Searching crystals that contain nickel for a target mean nearest-neighbour distance

Our task is to find, among 11 crystals that contain nickel, a crystal with a mean nearest-neighbour distance of 2.55 Å, within 0.01 Å. Each candidate is calculated in turn with MACE-MPA-0, using MACE.

We already know the mean atomic mass of all the candidates, and it is given in the following table.

| candidate | structure | mean atomic mass (u) |
|---|---|---|
| Ni5Pt | P-3m1 | 81.4 |
| CoNiCu2 | P2/c | 61.2 |
| CoNi2Cu | P3m1 | 60.0 |
| Co2Ni2SiGe3 | P1 | 60.2 |
| Al3Ni | Pnma | 34.9 |
| Al5CoNi4 | Cmmm | 42.9 |
| AlNi6Cu | P4/mmm | 55.3 |
| Fe3Ni4Pd4Pt | Pmm2 | 85.3 |
| Zn4Ni3Ag | Cmmm | 68.2 |
| AlTlNi2 | P4/mmm | 87.2 |
| NiAg9 | P-6m2 | 103.0 |

Within crystals that contain nickel, earlier results show that a larger mean nearest-neighbour distance is mostly found together with a higher mean atomic mass, and we let this guide the choice.

We start with AlNi6Cu, whose mean nearest-neighbour distance comes out as 2.51 Å. To raise the result, a candidate with a higher mean atomic mass is selected: CoNiCu2 (61.2 u), giving 2.48 Å. The rule of thumb fails for CoNiCu2, whose result lies further from the target, and this reminds us that the mean atomic mass is not the only influence. We carry on with the search. As the last result is too low, we pick Zn4Ni3Ag, whose mean atomic mass of 68.2 u is higher, and find 2.55 Å. With this result inside the tolerance, we have found the crystal we were looking for.